Worked exercise: setting the mean nearest-neighbour distance of NbTeSe (single layer) through the biaxial strain in its plane

The exercise asked at which biaxial strain in its plane the mean nearest-neighbour distance of NbTeSe (single layer) reached 2.6321 Å, within 0.0010 Å. Calculations with PBEsol in the unnamed plane-wave code were used to answer it. Calculations were limited to the settings -2, -1, 0, +1 and +2 %.

The first run, at 0 %, gave 2.6384 Å. Given a value that was too high, and given that stretching a crystal usually moves its atoms apart, the search moved to −1 %. The calculation returned 2.6327 Å. This fell within the tolerance, so the search was complete after two runs.